**Searching crystals of space group P-6m2 for a chosen maximum zone-centre phonon frequency without LO shift**

Which of 11 crystals of space group P-6m2 had a maximum zone-centre phonon frequency without LO shift of 1381.4 cm⁻¹, within 30.0 cm⁻¹? The maximum zone-centre phonon frequency without LO shift was calculated for one candidate at a time with SevenNet-l3i5 in SevenNet 0.13.0. For each candidate, the mean nearest-neighbour distance was known from previous calculations. These values are collected in the following table.

```
candidate  mean nearest-neighbour distance (Å)
Ga2CdSnO6                               2.0434
HfNbN2                                  2.2451
Mo2GeC                                  2.3162
Ni2AuSn                                 2.5251
ZrNbN2                                  2.2420
TiNbN2                                  2.1765
Ga2CdSiO6                               1.8851
SrLi4CS                                 2.2999
TiTaCo6                                 2.5015
Ta2Nb2CN3                               2.2279
NaSrCO3F                                1.8253
```

Previous calculations on crystals of space group P-6m2 had shown a tendency for the maximum zone-centre phonon frequency without LO shift to be lower when the mean nearest-neighbour distance was larger. That tendency guided which candidate came next. First came Mo2GeC, and its maximum zone-centre phonon frequency without LO shift turned out to be 455.1 cm⁻¹. Since the value was below the target, NaSrCO3F was tried next, with a smaller mean nearest-neighbour distance of 1.8253 Å. The result was 1376.4 cm⁻¹. That was close enough to 1381.4 cm⁻¹, so this crystal was the one the search had been looking for. It took two runs.